### How the share of In replaced by Pb must be set to reach the wanted density in In2Ru (P4/mmm)

Problem: at which share of In replaced by Pb does the density of In2Ru (P4/mmm) reach 8.7 g/cm³, to within 0.2 g/cm³? This is answered by calculations with PET-OMAD-S in UPET. Only 0, 25, 50, 75 and 100 % may be used as settings for the runs.

At 75 % the result is 11.4 g/cm³. This is too high, and one run does not show which way to go, so a second run is made at 50 %. It gives 10.6 g/cm³. Right direction, but not far enough. The next run, at 25 %, gives 9.8 g/cm³. The last step went the right way but not far enough, so we go on to 0 %. It gives 8.8 g/cm³. This falls within the tolerance, which ends the search.

Below is a summary of every run, listed in the order in which it was done.

| share replaced (%) | density (g/cm³) |
|---|---|
| 75 | 11.4 |
| 50 | 10.6 |
| 25 | 9.8 |
| 0 | 8.8 |